For Sc2FeBiO6 (Cm), the biaxial strain in the (001) plane is sought at which the mean nearest-neighbour distance equals 1.939 Å to within 0.001 Å. The mean nearest-neighbour distance is calculated with PBEsol using VASP. It should be recorded that runs were possible at -2, -1, 0, +1 and +2 % and at no other settings.

The first run, at 0 %, gave 1.934 Å. The present result is too low, and because stretching a crystal usually moves its atoms apart, the appropriate side of the range is clear. The next run, at +2 %, returned 1.944 Å.

A straight line through the last two runs reaches the target at about +1.0 %. The nearest available setting, +1 %, gave 1.939 Å. The target is thus met within the tolerance, and the search concludes.